### Finding the shear strain between [001] and [110] that gives Fe (fcc) a chosen mean nearest-neighbour distance

To find the shear strain between [001] and [110] at which Fe (fcc) has a mean nearest-neighbour distance of 2.4199 Å within 0.0020 Å, runs at several settings are calculated with MACE-MPA-0 in MACE. Calculations are available only at 0, +1.2, +2.4 and +3.6 %.

The calculation at 0 %, the first in the series, gives 2.4418 Å. At the first setting, which lies at the edge of the range, the value was too high. The search continues on the only side left, with +1.2 %, and the result is 2.4314 Å. On a straight line through the last two runs, the target falls at roughly +2.5 %. The next run is therefore at +2.4 %, which gives 2.4211 Å. This meets the target of 2.4199 Å within the tolerance, which ends the search.